Among 13 crystals that contain arsenic, the aim is to find one with a heat capacity at 300 K of 24.6 J/(K·mol of atoms), within 0.1 J/(K·mol of atoms), by calculating the heat capacity at 300 K with PBEsol in VASP for one candidate after another. The mean nearest-neighbour distance of each candidate is known from earlier calculations and is listed below.

```
candidate,mean nearest-neighbour distance (Å)
Al3SbAs2 (I-4m2),2.509
In4SbAs3 (I-42m),2.661
LaSc3As4 (Pm-3m),2.816
Ga4AsP3 (R3m),2.363
AlGa2SbAs2 (I-4m2),2.501
Al2GaSb2As (I-4m2),2.570
CaCd2As2 (P-3m1),2.761
ZrCoAs (half-Heusler),2.498
BeSnAs2 (I-42d),2.349
Ga4SbAs2P (P-42m),2.441
CaZnAsF (P4/nmm),2.442
In4AsN3 (P-43m),2.251
B3SbAs2 (Imm2),2.094
```

For crystals that contain arsenic, earlier results indicate that the heat capacity at 300 K is mostly higher where the mean nearest-neighbour distance is larger. The search uses this as a guide. Calculated first, Ga4AsP3 gives 22.3 J/(K·mol of atoms). Next, because the value is too low, comes In4SbAs3, whose mean nearest-neighbour distance of 2.661 Å is larger. Its result is 24.0 J/(K·mol of atoms). By a linear estimate from the last two results, the target corresponds to a mean nearest-neighbour distance of about 2.766 Å. The closest remaining candidate, CaCd2As2 at 2.761 Å, gives 24.6 J/(K·mol of atoms). Since this is within the tolerance of the target value, this crystal is the one that was looked for, found after three runs.